### Finding the biaxial strain in the (001) plane that gives Si4Ge3Sn3 (Imm2) the wanted volume per atom

The question is at which biaxial strain in the (001) plane the volume per atom of Si4Ge3Sn3 (Imm2) reaches 25.645 Å³, within 0.030 Å³. I answered it with GFN1-xTB calculations in tblite 0.8.0. We can only run at -1.5, -0.75, 0, +0.75 and +1.5 %, which means the closest match among those is the best we can report.

I started at +0.75 % and got 25.712 Å³.

The current value is too high, and stretching a crystal usually gives it more volume. That makes -0.75 % the sensible next step. It gave 25.404 Å³.

The target lies between the results at -0.75 % and +0.75 %, so the next run is at 0 %, in between. It gives 25.559 Å³.

No setting hits the target here. 0 % and +0.75 % are neighbours, and 25.645 Å³ lies between their results, but neither lands within the tolerance. The closest is +0.75 %, with 25.712 Å³. A straight line between the two results reaches 25.645 Å³ at about +0.42 %.